# Volume per atom of SrTi2PbO6 (P4mm) as a function of pressure

The question is: what pressure brings the volume per atom of SrTi2PbO6 (P4mm) to 11.982 Å³, to within 0.040 Å³? The calculations use SevenNet-l3i5 in SevenNet 0.13.0. The available settings are 0, 2.5, 5 and 7.5 GPa. Values between them cannot be run.

At 0 GPa, the first run gives 12.812 Å³.

At this point the result is too high. It is known that pressure lowers the volume per atom. Applying this, the next setting is 5 GPa, and the run gives 12.168 Å³.

A linear estimate from the last two runs puts the target near 6.4 GPa. We use the closest available setting, 7.5 GPa. It gives 11.963 Å³.

This result is within the tolerance, and the search ends after three runs.